The search covers 11 crystals that contain sulfur. The goal is a volume per atom of 27.90 Å³, within 0.30 Å³. Each candidate is calculated in turn with MACE-MPA-0 in MACE 0.3.16. For all candidates the mean atomic mass is known in advance.

\begin{tabular}{lrr}
\hline
candidate & structure & mean atomic mass (u) \\
\hline
La3AgGeS7 & P6\_3 & 68.5 \\
MgZnS2 & P-4m2 & 38.5 \\
CdHg3Te3S & Pmm2 & 141.1 \\
Y2Tl2S3O & Pm & 87.3 \\
ZrWS4 & P222\_1 & 67.2 \\
NaAgGeS3 & P2\_1 & 49.9 \\
Cu2HgGeS4 & I-42m & 66.1 \\
VTl3SeS3 & R3m & 104.9 \\
Al4FeHgS8 & F-43m & 44.3 \\
Na2S & antifluorite & 26.0 \\
Hg2TeS & R-3m & 140.2 \\
\hline
\end{tabular}

Earlier results for crystals that contain sulfur show that a higher mean atomic mass mostly goes with a larger volume per atom. This guides the choice among the candidates. The first candidate is NaAgGeS3. Its volume per atom comes out at 24.62 Å³. Since this falls short of the target, the search moves to a higher mean atomic mass. Y2Tl2S3O has 87.3 u and gives 25.11 Å³. The result is below the target, so a crystal with a higher mean atomic mass comes next. This is VTl3SeS3, with 104.9 u. Its result is 27.92 Å³. This is the crystal sought. The search took three runs.